Using MACE-MPA-0+D3(BJ) in MACE 0.3.16, we calculate the longitudinal speed of sound of 10 crystals that contain antimony one at a time until we find one at 3.72 km/s, within 0.05 km/s. Previous calculations supply the volume per atom of each candidate. They are summarised in the following table.

```
candidate            volume per atom (Å³)
TaSbO5 (Amm2)                      14.065
GaAlSb2 (P-4m2)                    28.801
In3SbAs2 (Cmc2_1)                  30.532
Y2BiSb3Br2O8 (I4mm)                16.221
Ba2InSbO6 (P4/mmm)                 14.717
Ga3SbAs2 (Pm)                      24.667
AlSb (zinc blende)                 28.929
Hf2AlPt2Sb (I-42d)                 20.297
Ba2GdSbO6 (Fm-3m)                  15.439
Ga2SbP (Pmc2_1)                    24.218
```

We let earlier results guide the search. For crystals that contain antimony, those with a larger volume per atom have mostly shown a lower longitudinal speed of sound.

A first run for GaAlSb2 yields 4.35 km/s. That is too high, so the next candidate should have a larger volume per atom. We chose In3SbAs2, whose volume per atom is 30.532 Å³, and it gives 3.71 km/s. With this value inside the tolerance, the search is complete and this crystal is the answer.